We look for the strain along [1-100] under uniaxial stress at which TiSiC2 (P6_3mc) has a band gap of 1.862 eV. A difference of 0.020 eV is allowed. The runs use GLLB-SC in GPAW. We did not relax the structures again. They had been relaxed with PBE before. We can only run the calculation at -4.5, -3, -1.5 and 0 %. No other settings are available.

We begin with 0 % and obtain 1.980 eV. We started at an extreme setting. The value there is too high. This leaves settings on one side only. Next comes -3 %, with a result of 1.742 eV. By a straight line through the last two runs, the target lies near -1.5 %. The nearest setting is -1.5 %. It yields 1.873 eV. The value matches 1.862 eV within the tolerance, and no further run is needed.

The table below lists all runs in the order they were made.

```
strain (%)  band gap (eV)
0                   1.980
-3                  1.742
-1.5                1.873
```